We sought, among 11 crystals that contain boron, one with a band gap of 6.65 eV, within 0.20 eV. The band gap was calculated for one candidate at a time, using GLLB-SC in GPAW 26.7.0. For the geometries, we relied on an earlier relaxation with r2SCAN.

For every candidate, the mean atomic mass is available beforehand, as listed below.

```
candidate,mean atomic mass (u)
B3AsO6 (C2),20.33
Al2GaBAs4 (Cm),54.27
B3As2N (Imm2),32.71
FeB2 (Pnma),25.82
BN (zinc blende),12.41
GaBAs2 (R3m),57.59
Ga7BAs8 (Pm),68.64
B6Sb (R-3m),26.66
BSb (zinc blende),66.28
InBO3 (R-3c),34.73
B3AsP2 (Cmc2_1),28.22
```

The choice of the next candidate was based on earlier results for crystals that contain boron, in which a higher mean atomic mass mostly accompanies a smaller band gap. With Ga7BAs8 as the first candidate, the band gap is 0.84 eV. Being too low, the value calls for a lower mean atomic mass. For FeB2, with 25.82 u, the result is 0.77 eV. For FeB2, the value departs from the target despite the rule of thumb, showing that the mean atomic mass is not all that matters. We proceeded with the search. With the value below the target, we turned to BN, whose mean atomic mass is lower at 12.41 u, giving 6.64 eV. The search among crystals stopped here, with the sought crystal identified after three runs.